Which of 14 crystals that contain germanium has an elastic constant C33 of 168.54 GPa, within 8.00 GPa? Candidates are calculated one at a time, using PET-OMat-S in UPET. The volume per atom of every candidate is known from earlier calculations. It is listed below.

| candidate | structure | volume per atom (Å³) |
|---|---|---|
| NiRuGe | P6_3/mmc | 13.215 |
| Zn3Ge3B2C2 | P-6m2 | 13.270 |
| FeCuGe2O6 | R3 | 10.378 |
| Ti4Si3Ge | R3 | 15.533 |
| Si9Ge | I-4 | 20.697 |
| PtRuSiGe | P4mm | 14.830 |
| Fe3Ge2Pb | P6/mmm | 15.855 |
| PdPtGe | I-4m2 | 17.003 |
| Zr2SiGeS2 | P-4m2 | 17.509 |
| CoNiPd2Ge2 | P-6m2 | 13.463 |
| NaMgGa2Ge2 | P3m1 | 20.141 |
| Y2TiGe2 | P4/mbm | 21.862 |
| LaGePb | P-6m2 | 29.180 |
| ZnGeN2 | R3m | 11.949 |

The choice is guided by earlier results for crystals that contain germanium. There, a larger volume per atom usually means a lower elastic constant C33.

1. The first candidate is FeCuGe2O6. Its elastic constant C33 comes out at 238.84 GPa.
2. Too high. PtRuSiGe, with a larger volume per atom of 14.830 Å³, comes next. It yields 257.27 GPa.
3. The rule of thumb fails for PtRuSiGe. The result moved away from the target. The volume per atom is only a partial guide. We need to bring the value down, so the next crystal should have a larger volume per atom. We pick NaMgGa2Ge2 (20.141 Å³) and get 57.26 GPa.
4. Linear estimate for the volume per atom: about 17.186 Å³. Nearest remaining candidate: PdPtGe, at 17.003 Å³. Result: 172.24 GPa.

This is the crystal sought. The search ends after four runs.